### Search over pressure for a given density of states near the Fermi level in TiH2 (I4/mmm)

At which pressure does the density of states near the Fermi level of TiH2 (I4/mmm) reach 0.332 states/eV per atom, within 0.004 states/eV per atom? This is answered with LDA calculations in SIESTA. The accessible settings are limited to 0, 3, 6, 9 and 12 GPa, and no intermediate values can be run.

The search starts at 0 GPa, which gives 0.357 states/eV per atom.
With the first run at the end of the available range and its result too high, all remaining candidates lie on one side. 6 GPa is tried next and gives 0.310 states/eV per atom.
Next, a linear estimate through the last two runs gives about 3.2 GPa, so the run is made at 3 GPa, the nearest available. It gives 0.331 states/eV per atom.
This meets the target of 0.332 states/eV per atom within the tolerance, and no further runs are needed after three runs.